We search 14 crystals that contain terbium for a maximum atomic spin moment of 5.799 μB, allowing a tolerance of 0.020 μB. Each candidate is treated individually with VASP at the PBEsol level. Earlier calculations provide the volume per atom for every candidate, as summarised in the following table.

| candidate | structure | volume per atom (Å³) |
|---|---|---|
| TbGaCd2 | Heusler | 21.46 |
| TbSnAs | P-6m2 | 24.42 |
| TbLuFe4 | F-43m | 14.52 |
| TbMgPb | half-Heusler | 27.86 |
| TbLuTe2 | R-3m | 27.60 |
| TbInAs | P-6m2 | 23.91 |
| TbZn2Al | Heusler | 17.64 |
| TbLuMn4 | F-43m | 14.51 |
| TbYGa4 | P6/mmm | 20.21 |
| TbNiSb | half-Heusler | 20.60 |
| LiTbIn | half-Heusler | 24.05 |
| TbCoAgB2 | I-4m2 | 12.22 |
| TbVO4 | I4_1/amd | 13.32 |
| TbGaAs | P-6m2 | 20.85 |

Among crystals that contain terbium, previous calculations indicate that a larger volume per atom generally accompanies a smaller maximum atomic spin moment, and the selection is made accordingly.

For the first candidate, TbLuMn4, the calculation yields 5.999 μB. This result is too high, so a crystal with a larger volume per atom is chosen next: TbNiSb, with a volume per atom of 20.60 Å³. It gives 5.804 μB. Accordingly, this is the crystal in question, and the search ends here.